Task: search 13 crystals with the spinel structure that contain oxygen for a refractive index of 1.679 within 0.010, running PBEsol in VASP for one candidate at a time. From earlier calculations, the candidates have the following values of minimum direct gap.

```
candidate  minimum direct gap (eV)
Rb2MoO4                      4.602
Mg2TiO4                      4.499
ZnAl2O4                      3.967
Mg2SnO4                      1.982
K2MoO4                       4.616
MgIn2O4                      1.902
CdAl2O4                      2.740
Zn2SiO4                      2.500
Na2MoO4                      4.448
MgSc2O4                      3.832
MgAl2O4                      5.230
Mg2GeO4                      3.232
ZnGa2O4                      2.677
```

Earlier results for crystals with the spinel structure that contain oxygen show minimum direct gap and refractive index mostly moving in opposite directions: a larger minimum direct gap, a lower refractive index. The next candidate is chosen accordingly.

First, Mg2GeO4. Its refractive index comes out as 1.839.

The result is above the target, so we move to a larger minimum direct gap and take Rb2MoO4, at 4.602 eV. Result: 1.700.

A straight line through the last two results puts the target at a minimum direct gap of about 4.809 eV. Of the crystals left, K2MoO4 comes nearest (4.616 eV), and it gives 1.685.

The search ends here: this crystal is the one sought, after three runs.